In this protocol the biaxial strain in the (001) plane is varied until the minimum direct gap of Al2GaAsP2 (Cm), calculated with RPBE in GPAW, matches 1.425 eV within 0.020 eV. Before these calculations, the crystal structures had been relaxed with PBE. Within the present set of calculations, the setting can take only the values 0, +1, +2 and +3 %, and values in between are not accessible.

The search opens with a run at 0 %, which gives 1.682 eV. The extreme setting used in the first run produced a value that was too high, which leaves only one side of the range open. The run with +1 % follows and gives 1.566 eV. Drawing a straight line through the two most recent results, we estimate that the target is reached near +2.2 %. We therefore run at +2 %, the closest available setting, and obtain 1.418 eV. That is close enough to the target, so the search stops at this point, having taken three runs.